### Finding the share of I replaced by Cl that gives IF3 (Cmc2_1) a chosen mean nearest-neighbour distance

Let's find the share of I replaced by Cl at which the mean nearest-neighbour distance of IF3 (Cmc2_1) hits 1.721 Å, within 0.010 Å. We use VASP 6.6.1 with rev-vdW-DF2 for each run. The list of possible settings is short: 0, 25, 50, 75 and 100 %. Nothing outside that list can be run.

First we try 0 %. The result is 2.013 Å. Since the first run sat at one end of the range and its value was already too high, there is only one direction left to go. So we move to 25 %, which gives 1.939 Å. Putting a straight line through the last two results puts the target at roughly 99 %. The closest setting is 100 %, and there we get 1.714 Å. Close enough, so no further runs are needed.